## Tuning the in-plane stress of SnS2 (CdI2 type) by biaxial strain in the (10-10) plane

To pin down the biaxial strain in the (10-10) plane at which SnS2 (CdI2 type) had an in-plane stress of 0.47 GPa, within 0.09 GPa, a series of CHGNet 0.3.0+D3(BJ) runs was made in the chgnet package. Only a fixed set of settings was available for the simulations: -1.6, -0.8, +0.8 and +1.6 %.

A first calculation at −0.8 % yielded −0.41 GPa.

The value so far was too low. Since more stretching needs more tensile stress, the next run used +0.8 %, which gave 0.42 GPa. That settled it. The result lay within the tolerance, and two runs had been enough.